The search covers 13 crystals that contain tungsten and looks for a minimum direct gap of 1.05 eV within 0.05 eV. Each candidate is calculated in turn with optB88-vdW in CP2K 2026.2. Before these calculations, each structure was relaxed with rev-vdW-DF2.

Known mean atomic mass for all candidates:

| candidate | mean atomic mass (u) |
|---|---|
| W2SeS3 (P-6m2) | 90.47 |
| WSe3 (P4/mbm) | 105.19 |
| W2SeS3 (Cm) | 90.47 |
| WMo3Te8 (Pmm2) | 124.37 |
| W2Mo2Te5Se3 (P3m1) | 119.54 |
| WMoSe4 (P-3m1) | 99.28 |
| WSeS (P6_3mc) | 98.29 |
| W3MoSe7S (P3m1) | 102.69 |
| WTe2 (P6_3/mmc) | 146.35 |
| WMo3Te8 (Imm2) | 124.37 |
| WMoO6 (Pm) | 46.97 |
| WMoTe4 (Pmma) | 131.70 |
| WMo3Te5Se3 (P3m1) | 112.22 |

Earlier results for crystals that contain tungsten indicate that those with a higher mean atomic mass mostly have a smaller minimum direct gap, and the search uses this. WSe3 comes first and gives 0.51 eV. The result lies below the target, so the search moves to a lower mean atomic mass. W2SeS3 (P-6m2), at 90.47 u, gives 1.01 eV. This crystal is the match, found after two runs.